Screening crystals of 5 elements for a target effective electron mass

Target: an effective electron mass of 0.24 mₑ, within 0.03 mₑ, among 13 crystals of 5 elements. Candidates are calculated sequentially with PBE in VASP 6.6.1.

Earlier calculations give the following values of band gap for the candidates.

\begin{tabular}{lrr}
\hline
candidate & structure & band gap (eV) \\
\hline
Mg4Cd2P2ICl5 & I4/mmm & 0.302 \\
LuScSiGeO7 & P1 & 4.545 \\
SrMgTaAlO6 & F-43m & 1.887 \\
Al3GaIn2P3N3 & Cm & 0.831 \\
Y3ZnTlAsP3 & R3m & 0.998 \\
MgZnGeSnN4 & P1 & 1.193 \\
Mg3Si2Ge2SnN8 & P1 & 1.820 \\
Zn2Al2GaInO8 & Pm & 1.820 \\
HfZnCdGeO6 & R3 & 2.311 \\
Mg2Al2GaInO8 & Pm & 2.632 \\
Zn3Al2GaIn3O12 & Cm & 1.518 \\
ZrHfSiSnO8 & Pmm2 & 3.379 \\
CsRbKScH6 & F-43m & 2.889 \\
\hline
\end{tabular}

Earlier results for crystals of 5 elements show that those with a larger band gap mostly have a larger effective electron mass, and this guides the choice of the next candidate.

First, LuScSiGeO7 is calculated, giving 0.51 mₑ.

Since the value is too high, CsRbKScH6 is tried next because of its smaller band gap of 2.889 eV. Its result is 0.83 mₑ.

This goes against expectation: CsRbKScH6 brings the value further from the target, so factors other than the band gap play a part. The search proceeds. As the value exceeds the target, a crystal with a smaller band gap is chosen next. This is Mg4Cd2P2ICl5, at 0.302 eV, and the result is 0.19 mₑ.

From the last two results, a linear estimate places the target at about 0.504 eV in band gap. Among those left, Al3GaIn2P3N3 is nearest, with 0.831 eV, and returns 0.15 mₑ.

Unexpectedly, Al3GaIn2P3N3 moves the result away from the target, indicating that more than the band gap is at work. Further candidates are therefore calculated. As the value falls short of the target, a crystal with a larger band gap is chosen next. This is MgZnGeSnN4, at 1.193 eV, and the result is 0.15 mₑ.

As the value falls short of the target, a crystal with a larger band gap is chosen next. This is Zn3Al2GaIn3O12, at 1.518 eV, and the result is 0.23 mₑ.

The value is close enough to 0.24 mₑ, so this is the crystal required.